Candidates: 11 crystals that contain cadmium. Target: a mean nearest-neighbour distance of 2.5015 Å, within 0.0400 Å. Method PET-OMAD-S, code UPET 0.3.1, one candidate per run. The table below lists the mean atomic mass already known for each candidate.

```
candidate            mean atomic mass (u)
Hf2CdAg (P4mm)                        144
ZnCd2Te3 (P3m1)                       112
Cd3Te2S (Cm)                          104
Zn3CdHgTe5 (Cm)                       115
ZnCdSe2 (P3m1)                         84
CaHfCd2Sn4 (P4/mmm)                   115
Zn5CdO6 (P3m1)                         45
Ca2CdGeO5 (Pmm2)                       38
Cd2Pb3Te2S3 (R3m)                     120
Zn2CdTeSe2 (P3m1)                      88
Be2Cd2HgTe5 (R3m)                     108
```

Trend from earlier results, limited to crystals that contain cadmium: higher mean atomic mass, mostly larger mean nearest-neighbour distance. Candidates are picked accordingly.

1. Starting with Be2Cd2HgTe5 gives a mean nearest-neighbour distance of 2.6082 Å.
2. Since the value is above the target, a candidate with a lower mean atomic mass follows: Cd3Te2S, at 104 u. Result: 2.6412 Å.
3. The result for Cd3Te2S lies further from the target, although the mean atomic mass suggested otherwise. The search continues with this in mind. To bring the value down, Zn2CdTeSe2 is taken next, with a lower mean atomic mass of 88 u. It gives 2.4919 Å.

This is the crystal sought, and the search ends.